Finding the strain along [1-100] under uniaxial stress that gives TaMoTe2Se2 (P-6m2) a target uniaxial stress

We ask at which strain along [1-100] under uniaxial stress the uniaxial stress of TaMoTe2Se2 (P-6m2) reaches 1.43 GPa, within 0.30 GPa, and answer with optB88-vdW calculations in CP2K. Runs are available at -2.4, -1.2, +1.2 and +2.4 % and at no other setting.

The search begins at +2.4 %, which gives 2.71 GPa.

With the value too high, the study turns to the side that the physics favours, because more stretching needs more tensile stress. It runs -1.2 % and obtains -1.48 GPa.

The linear estimate from the last two runs points to about +1.3 %, so we run at +1.2 %, the closest available setting. It yields 1.38 GPa.

That meets the target of 1.43 GPa within the tolerance, and the search stops after three runs.